# Rb2S (antifluorite): finding the pressure that gives the wanted static permittivity

The task: find the pressure at which Rb2S (antifluorite) has a static permittivity of 5.8, within 0.1. We use PBE in Quantum ESPRESSO for each run. The calculations can be done at 0, 1.5, 3 and 6 GPa. No other settings are available.

We start at 0 GPa. The result is 6.5.
The first run sat at one end of the settings, and the value was too high. There is nowhere to go but the other way. So the next run uses 1.5 GPa, which gives 5.8.
The search ends here, after two runs, since this result meets the target within the tolerance.